Searching films with (110) faces for a target electron affinity

Out of 14 films with (110) faces, we look for one with an electron affinity of 4.14 eV, within 0.10 eV, and compute the electron affinity one candidate at a time with PBE0@PBE in GPAW. We don't relax the structures in these runs. That step uses PBEsol, a different method, and happens first. From earlier calculations we already have the band gap of each candidate, and we put them in a table.

```
candidate	crystal structure	film	band gap (eV)
ZnSnP2(110)	I-42d	6.0 Å	1.31
BAs(110)	zinc blende	6.8 Å	1.85
CsI(110)	CsCl type	19.1 Å	5.20
In5Sb2As3(110)	–	11 Å, Sb at the surface	1.55
CdF2(110)	fluorite	15.2 Å	5.77
Pb2SeS(110)	P2/m	11.0 Å	1.87
SiTe2(110)	I-42d	6.7 Å	2.26
NaC(110)	I4_1/acd	9.5 Å	5.31
SiGeO4(110)	C222_1	15.0 Å	6.94
Mg2ZnGeO4(110)	–	8 Å, Ge at the surface	3.68
CdSe(110)	zinc blende	8.6 Å	2.90
Cs2PtBr6(110)	Fm-3m	11.3 Å	3.11
Y2Si2O7(110)	C2/m	10.7 Å	6.71
InP(110)	zinc blende	6.2 Å	1.80
```

Here the band gap helps us. For films with (110) faces, earlier results show that a larger band gap mostly means a smaller electron affinity, so we pick candidates accordingly. Our first calculation, for CsI(110), gives an electron affinity of 0.83 eV. That is too low, so we pick a crystal with a smaller band gap: ZnSnP2(110), at 1.31 eV, which gives 4.66 eV. A straight line through the last two results puts the target at a band gap of about 1.84 eV. Of the crystals left, BAs(110) comes nearest, at 1.85 eV, and gives 4.13 eV. That is the one we want, so we stop the search after three runs.